To find a crystal among 12 crystals of two elements with a mean nearest-neighbour distance of 3.34 Å to within 0.05 Å, sequential PET-MAD-S 1.6 calculations were carried out in UPET 0.3.1.

Each candidate is listed below together with its known mean atomic mass.

```
candidate	structure	mean atomic mass (u)
HgTe	NiAs type	164.1
TaB	Cmcm	95.9
Si5C3	P3m1	22.1
AgBr	wurtzite	93.9
TlCl	CsCl type	119.9
Sb2O5	P2_1/c	46.2
GeS2	Pa-3	45.6
TiW	Fd-3m	115.9
AgI	Cmcm	117.4
InP	WC type	72.9
ZrAl3	Cu3Au type	43.0
PdGe	NiAs type	89.5
```

Earlier results for crystals of two elements showed that those with a higher mean atomic mass mostly had a larger mean nearest-neighbour distance. This trend guided the choice of candidates. For GeS2, calculated first, the mean nearest-neighbour distance came out as 2.45 Å. Since the value fell short of the target, the next candidate was chosen with a higher mean atomic mass. The calculation for TlCl (119.9 u) yielded 3.32 Å. This crystal was accordingly the one sought, and no further candidates were examined after two runs.